### Finding the biaxial strain in the (0001) plane at which Al4GaSb5 (R3m) has the desired band gap

This search concerns Al4GaSb5 (R3m): which biaxial strain in the (0001) plane brings its band gap to 0.61 eV, within 0.02 eV? Each run is a calculation with PBE in VASP 6.6.1. Only the settings -0.75, 0, +0.75 and +1.5 % are available for runs.

The initial run at 0 % gives a value of 0.53 eV.
This is too low. One run does not show which direction to take, so a second run is made at -0.75 %. It gives 0.60 eV.
The result lies within the tolerance of the target value, so the search is complete after two runs.